**Biaxial strain in the (100) plane as a control on the mean nearest-neighbour distance of TaNbO5 (P2/m)**

We sought the biaxial strain in the (100) plane at which the mean nearest-neighbour distance of TaNbO5 (P2/m) reached 1.939 Å to within 0.001 Å, using PBEsol calculations in VASP 6.6.1. Only the settings -1, -0.5, 0, +0.5 and +1 % were accessible to the calculations.

We started at 0 %, which gave 1.951 Å.

The result so far was too high. It is known that stretching a crystal usually moves its atoms apart, so −0.5 % was chosen next and gave 1.945 Å.

Following a straight line through the previous two runs to about −1.00 %, we ran at the nearest setting, −1 %, and obtained 1.939 Å.

This was within the tolerance, and the search ended after three runs.

The table below lists all runs described above, in the order in which they were made.

| strain (%) | mean nearest-neighbour distance (Å) |
|---|---|
| 0 | 1.951 |
| −0.5 | 1.945 |
| −1 | 1.939 |